Finding the strain along [001] under uniaxial stress that gives TiTaNb2Co4 (Amm2) a target density

The target here is a density of 9.881 g/cm³ for TiTaNb2Co4 (Amm2), accepted within 0.005 g/cm³. Runs at different values of the strain along [001] under uniaxial stress are calculated with PET-MAD-S 1.6 in UPET 0.3.1 until one meets it. No run can be made at settings other than -1.6, -0.8, 0, +0.8 and +1.6 %.

The starting point is 0 %, and the result there is 9.894 g/cm³.

The current result is too high. Since stretching a crystal usually lowers its density, the next setting is chosen on the side that corrects this, which is +0.8 %. It gives 9.870 g/cm³. No available setting meets the tolerance. The neighbouring settings 0 % and +0.8 % give results on either side of 9.881 g/cm³, and of the two, +0.8 % comes closest with 9.870 g/cm³. Interpolating linearly between them places the target near +0.43 %.